# Biaxial strain in the (0001) plane needed to reach a target strain normal to the plane for PbS (P6_3mc)

Using VASP with r2SCAN+rVV10, we look for the biaxial strain in the (0001) plane at which the strain normal to the plane of PbS (P6_3mc) comes to -2.863 %, to within 0.300 %. At settings other than -2, -1, +1 and +2 %, no runs can be done.

The search begins at -1 %, with a result of 1.673 %.

Next is +1 %, chosen because a crystal that is stretched in a plane usually gets thinner across it and the value so far is too high. It gives -1.561 %.

Drawing a straight line through the last two points puts the target near +1.8 %, so +2 % comes next and gives -3.045 %.

The target of -2.863 % is met within the tolerance, and the search is complete after three runs.